Looking through crystals of space group P3m1 for a set value of effective hole mass

Aim: find among 10 crystals of space group P3m1 one whose effective hole mass is 0.649 mₑ, within 0.020 mₑ. Candidates are run one by one with optB86b-vdW in VASP. From earlier work, the band gap of each candidate is as follows.

```json
[
  {"candidate": "Al6SbAs3P2", "band gap (eV)": 0.49},
  {"candidate": "GaAlN2", "band gap (eV)": 2.81},
  {"candidate": "AlBN2", "band gap (eV)": 4.25},
  {"candidate": "Ga4TeSeS2", "band gap (eV)": 0.31},
  {"candidate": "InAlN2", "band gap (eV)": 0.92},
  {"candidate": "AlBSbP", "band gap (eV)": 0.67},
  {"candidate": "Hf3Se2S4", "band gap (eV)": 0.52},
  {"candidate": "MgPbS2", "band gap (eV)": 1.13},
  {"candidate": "BeCdSeS", "band gap (eV)": 0.94},
  {"candidate": "Al4TeSeS2", "band gap (eV)": 0.51}
]
```

The choice is steered by earlier results for crystals of space group P3m1, in which band gap and effective hole mass mostly rise together, a larger band gap going with a larger effective hole mass. First up is AlBN2, which gives 0.830 mₑ. Since that is too high, GaAlN2 is run next for its smaller band gap (2.81 eV). It gives 0.658 mₑ. This is the crystal we were looking for, so the search stops here.